### Target volume per atom of La2TeO2 (I4/mmm): scan over biaxial strain in the (001) plane

The question was at which biaxial strain in the (001) plane the volume per atom of La2TeO2 (I4/mmm) would come to 21.9 Å³, with a tolerance of 0.1 Å³. Calculations with PBEsol in Quantum ESPRESSO 7.5 were used to answer it. Runs were limited to 0, +1.5, +3 and +4.5 %, and the answer was sought among these settings only.

We started at 0 %, which gave 21.5 Å³. The result was too low, and it is known that stretching a crystal usually gives it more volume. The search therefore moved to +3 %, which gave 22.3 Å³. A linear estimate from the last two runs put the target at about +1.5 %, so we ran at +1.5 %, the closest setting available. It gave 21.9 Å³. The value fell within the tolerance around the target of 21.9 Å³, which ended the search.

Each run described above appears in the table that follows, in the order in which it was carried out.

| strain (%) | volume per atom (Å³) |
|---|---|
| 0 | 21.5 |
| 3 | 22.3 |
| 1.5 | 21.9 |